The aim is the biaxial strain in the (110) plane at which Ta (bcc) has a density of states near the Fermi level of 1.37 states/eV per atom, to within 0.01 states/eV per atom. Calculations use r2SCAN in GPAW 26.7.0. Runs are restricted to 0, +1.5, +3 and +4.5 %, and the search is confined to these settings.

First, 0 %: the run gives 1.29 states/eV per atom.

The search began at the limit of the available settings, and the result there was too low. With only one direction left open, the next run took +3 % and returned 1.37 states/eV per atom.

That result is within the tolerance, and the search stops after two runs.